How the strain along [100] under uniaxial stress was adjusted to set the minimum direct gap of Si5Ge6Sn (Pm)

We searched for the strain along [100] under uniaxial stress at which Si5Ge6Sn (Pm) had a minimum direct gap of 0.25 eV, allowing a deviation of 0.01 eV. All runs used PBE in VASP. We restricted ourselves to -1.6, -0.8, 0 and +0.8 %, because no calculations could be carried out at any other setting.

The first run, at 0 %, gave 0.32 eV.

The result was too high. With only one point we could not know which way to go, so a second run at +0.8 % followed. It gave 0.25 eV. With 0.25 eV at +0.8 %, we had reached the target of 0.25 eV. The search took two runs.